The question is which of 11 films that contain aluminium has an electron affinity of 1.732 eV, within 0.100 eV. The electron affinity is calculated with WC in SIESTA, one candidate at a time. The calculations start from structures relaxed earlier with PBEsol. The following table gives, for each candidate, the band gap obtained in earlier calculations.

| candidate | crystal structure | film | band gap (eV) |
|---|---|---|---|
| AlB2N3(100) | I-4m2 | 8.1 Å | 1.49 |
| Al4C3(11-20) | R-3m | 5.0 Å | 0.20 |
| AlGaPN(11-20) | P3m1 | 3.5 Å | 2.46 |
| Al4GaAs2P3(11-20) | R3m | 3.9 Å | 2.00 |
| Y2ScAlO6(11-20) | P-6m2 | 3.5 Å | 3.79 |
| Ga3AlAs4(11-20) | P3m1 | 10.0 Å | 1.31 |
| Al2O3(0001) | R-3c | 8.7 Å | 5.03 |
| AlGaSbAs(11-20) | P3m1 | 4.2 Å | 1.62 |
| AlGa4AsP4(11-20) | R3m | 7.8 Å | 1.13 |
| Al5GaN6(10-10) | P31m | 14.1 Å | 3.04 |
| Al2SbP(11-20) | P3m1 | 6.1 Å | 0.47 |

In films that contain aluminium, as earlier results show, the electron affinity mostly falls as the band gap rises, being smaller where the band gap is larger, and the choice follows this. The search starts with AlGaPN(11-20), which gives 3.053 eV. Since the result lies above the target, the next candidate should have a larger band gap. The choice is Al2O3(0001) (5.03 eV), giving 1.762 eV. With this value inside the tolerance, the search is complete after two runs.